A screen of crystals of space group R-3 for a chosen density

The task is to find, among 8 crystals of space group R-3, a crystal whose density is 6.95 g/cm³, within 0.09 g/cm³. Each candidate is calculated in turn with PBEsol as implemented in GPAW.

Each candidate's mean atomic mass is available beforehand and is shown below.

| candidate | mean atomic mass (u) |
|---|---|
| CaLa2CrO6 | 47 |
| KSbO3 | 42 |
| MgTiSe3 | 62 |
| NaY2FeO6 | 35 |
| La4Hf3O12 | 68 |
| SiSn3O8 | 43 |
| Sc2SnPbO6 | 51 |
| Zr2Te3 | 113 |

For crystals of space group R-3, earlier results indicate that the density is mostly higher when the mean atomic mass is higher. The search makes use of this. The search begins with MgTiSe3. Its density is 4.74 g/cm³. Since the result is too low, the next candidate should have a higher mean atomic mass. We choose Zr2Te3, with 113 u, and obtain 6.94 g/cm³. No further crystals need to be examined, since this one meets the target within the tolerance.